### Setting the volume per atom of In3Se2S (Cm) by biaxial strain in the (001) plane

The goal is the biaxial strain in the (001) plane at which In3Se2S (Cm) has a volume per atom of 29.283 Å³, to within 0.100 Å³. Each run uses PBE+D3(BJ) in VASP. The choice of setting is limited to -3, -1.5, 0, +1.5 and +3 %.

A first calculation at 0 % gives 28.300 Å³. Current value: too low. Because stretching a crystal usually gives it more volume, we move to +1.5 %. Result: 28.802 Å³. A linear estimate from the last two points gives about +2.9 %. We run the closest available setting, +3 %, and get 29.280 Å³. The target is 29.283 Å³, and this result lies within the tolerance. We stop here.

Here are all the runs, in the order they were done.

| strain (%) | volume per atom (Å³) |
|---|---|
| 0 | 28.300 |
| 1.5 | 28.802 |
| 3 | 29.280 |